Screening films with (111) faces that contain chlorine for a required electron affinity

The task is to find which of 9 films with (111) faces that contain chlorine has an electron affinity of 4.5 eV, within 0.1 eV. The electron affinity is computed with HSE06@PBE in GPAW, one candidate at a time. Keep in mind that the geometries come from an earlier relaxation with PBEsol. For each candidate we already have the band gap from previous calculations, as listed here:

| candidate | crystal structure | film | band gap (eV) |
|---|---|---|---|
| SrCl2(111) | fluorite | 12.0 Å | 6.60 |
| CaBrCl(111) | – | 8 Å, Br at the surface | 6.24 |
| Cs2TeCl6(111) | Fm-3m | 12.1 Å | 3.50 |
| CaCl2(111) | fluorite | 7.6 Å | 6.58 |
| Si4Cl(111) | – | 13 Å, H-capped, Cl at the surface | 1.50 |
| CaICl(111) | – | 8 Å, I at the surface | 5.59 |
| CaClF(111) | – | 8 Å, F at the surface | 6.41 |
| Cs2HfCl6(111) | Fm-3m | 17.8 Å | 5.82 |
| Cs2SnCl6(111) | Fm-3m | 11.9 Å | 4.18 |

In earlier results for films with (111) faces that contain chlorine, candidates with a larger band gap mostly showed a smaller electron affinity. That trend guides the selection here. We start with CaCl2(111). It gives 1.7 eV. Since the value is too low, the next choice is Cs2TeCl6(111), whose band gap of 3.50 eV is smaller. It yields 3.1 eV. The result falls short, so we pick Si4Cl(111), with a smaller band gap of 1.50 eV. Its result is 4.5 eV. This crystal falls within the tolerance of the target, so the search ends with it.